Matching a target electron affinity among films with (110) faces

This brief searches 11 films with (110) faces for one whose electron affinity is 1.10 eV, to within 0.10 eV. Each candidate is calculated in turn with r2SCAN, using the unnamed code. For each candidate, the band gap is already available from earlier calculations.

```
candidate	crystal structure	film	band gap (eV)
SiGe(110)	zinc blende	5.9 Å, H-capped	1.78
TlPbI3(110)	Cmcm	17.5 Å	2.71
BAs(110)	zinc blende	11.9 Å	0.42
Ga2GeTe(110)	I-42d	8.4 Å	0.88
Li2SiO3(110)	Cmc2_1	9.2 Å	5.04
SrCl2(110)	fluorite	12.2 Å	5.29
Ba4P2O(110)	Cmce	9.7 Å	1.21
Li4HN(110)	I4_1/a	8.5 Å	2.23
BaSrBiCl(110)	P4/mmm	13.2 Å	0.69
InAs(110)	zinc blende	15.1 Å	0.78
BN(110)	zinc blende	3.8 Å	1.06
```

The choice here is guided by earlier results for films with (110) faces: a larger band gap mostly comes with a smaller electron affinity.

1. We start with InAs(110), which gives 4.30 eV.
2. Too high. A larger band gap should help, so Li2SiO3(110) (5.04 eV) comes next and yields 2.08 eV.
3. This is too high, so a crystal with a larger band gap is tried next: SrCl2(110), whose band gap is 5.29 eV. It gives 1.14 eV.

This crystal is the one that was looked for, and the search ends here.